Which of 13 selenium-doped crystals has a substitution energy of 3.11 eV, within 0.20 eV? To find out, we run SevenNet-0 calculations in SevenNet, one candidate per run.

We can write down the change in volume per atom for each candidate, since earlier calculations already give it:

\begin{tabular}{lrrr}
\hline
candidate & crystal structure & defect & change in volume (\%) \\
\hline
WP & I4\_1md & Se-doped, cell of 36 atoms & 2.5 \\
Ti3CN2 & P-3m1 & Se-doped, cell of 24 atoms & 5.6 \\
Si5GeN8 & Pm & Se-doped, cell of 28 atoms & 4.4 \\
GeO2 & P4\_12\_12 & Se-doped, cell of 24 atoms & 6.9 \\
NbO & Pm-3m & Se-doped, cell of 24 atoms & 5.0 \\
Al5BP2N4 & P3m1 & Se-doped, cell of 48 atoms & 0.4 \\
Sr3P4 & Fdd2 & Se-doped, cell of 28 atoms & 1.0 \\
YSc2N3 & P-3m1 & Se-doped, cell of 24 atoms & 5.4 \\
Al5GaAs3P3 & Cm & Se-doped, cell of 24 atoms & -0.1 \\
Sr3Sc2Cu2S2O5 & I4/mmm & Se-doped, cell of 28 atoms & 1.2 \\
B4P3N & P-43m & Se-doped, cell of 32 atoms & 1.1 \\
Al3AsP2 & Cm & Se-doped, cell of 24 atoms & -0.4 \\
MgPt5P & P4/mmm & Se-doped, cell of 28 atoms & 1.7 \\
\hline
\end{tabular}

Earlier results for selenium-doped crystals show that those with a larger change in volume per atom mostly have a higher substitution energy, so we use that to choose.

We start with Se-doped YSc2N3, whose substitution energy comes out as 1.77 eV. The result lies below the target. The next candidate therefore has a larger change in volume per atom, namely Se-doped GeO2 at 6.9 %, and gives 2.97 eV. So the search is over, since this crystal is the one being looked for.